Using GPAW with PBE, we looked for the share of Ge replaced by Si at which Ge2AsP (single layer) attains a lattice parameter a of 3.732 Å, accepting results within 0.006 Å. Runs are available at 0, 16.7, 50, 83.3 and 100 % and at no other settings.

Our first calculation was done at 50 %. It yields 3.667 Å.

The value lies below the target. With only one point we cannot tell the direction, so we tried 100 % next and obtained 3.616 Å.

That step moved away from the target, so we turned around and tried 16.7 %, which yields 3.715 Å.

The linear estimate based on the last two runs is about 2 %. Running at 0 %, the nearest setting on offer, gives 3.734 Å.

This is within the tolerance of the target value, so the search ends here after four runs.